Problem: for Cu3SbP (P-6m2), which pressure brings the lattice parameter c to 6.5902 Å within 0.0050 Å? Each trial is a PBEsol calculation in GPAW 26.7.0. Runs are possible only at 0, 5, 10 and 15 GPa.

The first run, at 0 GPa, gives 6.6923 Å. The value is too high. We know that pressure usually shortens the lattice parameters, so 10 GPa is the setting to try, and it yields 6.6252 Å. A linear estimate gives about 15.2 GPa. The nearest setting that can be run is 15 GPa. It gives 6.5889 Å. This matches 6.5902 Å within the tolerance, which ends the search.